The question here is which of 14 crystals of space group P6_3/mmc has a bulk modulus of 60.13 GPa, within 9.00 GPa. The bulk modulus is calculated one candidate at a time with PBEsol in the unnamed plane-wave code. For each candidate, the mean nearest-neighbour distance has been calculated before, and the values are given in the table below.

| candidate | mean nearest-neighbour distance (Å) |
|---|---|
| Ge | 2.4534 |
| Al2Re | 2.5249 |
| Ti2Al3C4 | 2.0345 |
| TiAlMo2C2 | 2.2178 |
| Zr2RuC | 2.4093 |
| Nb3Al3C5 | 2.0831 |
| Rb3Cr2Cl9 | 2.5421 |
| Ti3SiC2 | 2.1904 |
| AlAuS2 | 2.3119 |
| Rb3Mo2Cl9 | 2.6187 |
| Sc2BiP | 2.7023 |
| In3Co | 2.5659 |
| ThHg2 | 2.9651 |
| Rb3W2Cl9 | 2.6222 |

Earlier results for crystals of space group P6_3/mmc show that those with a larger mean nearest-neighbour distance mostly have a lower value of the bulk modulus. This was used to guide the choice of candidates.

The search starts with Rb3Cr2Cl9, which gives 12.65 GPa. The result lies below the target, so Ge is tried next, as its mean nearest-neighbour distance is smaller (2.4534 Å). It gives 65.50 GPa. Since this lies within the tolerance, this crystal is the one being searched for.